Which of 9 crystals that contain indium has a formation energy of -0.3735 eV/atom, within 0.0800 eV/atom? The formation energy is computed one candidate at a time with MACE-MPA-0+D3(BJ) in MACE.

Previous calculations provide the volume per atom for each candidate, listed below.

\begin{tabular}{lrr}
\hline
candidate & structure & volume per atom (Å³) \\
\hline
In8As5P3 & P2 & 27.566 \\
Al2In3As5 & Cm & 26.028 \\
Al3Ga2InAs2P4 & P1 & 21.871 \\
Y2Sc3InN6 & Cm & 12.512 \\
Ga4In3Sb4As3 & R3m & 28.681 \\
ZnAlInO4 & Imma & 11.300 \\
AlGaInP3 & C222\_1 & 22.050 \\
AlIn2AsP2 & P3m1 & 24.574 \\
Ba2InSbO6 & P4/mmm & 14.717 \\
\hline
\end{tabular}

Earlier results for crystals that contain indium show that a larger volume per atom mostly goes with a higher formation energy, which guides the choice here. Starting with Y2Sc3InN6: -1.6307 eV/atom. As the value fell short of the target, Al3Ga2InAs2P4, whose volume per atom is larger at 21.871 Å³, was calculated next and gave -0.4097 eV/atom. So this one matches -0.3735 eV/atom, and the search ends here.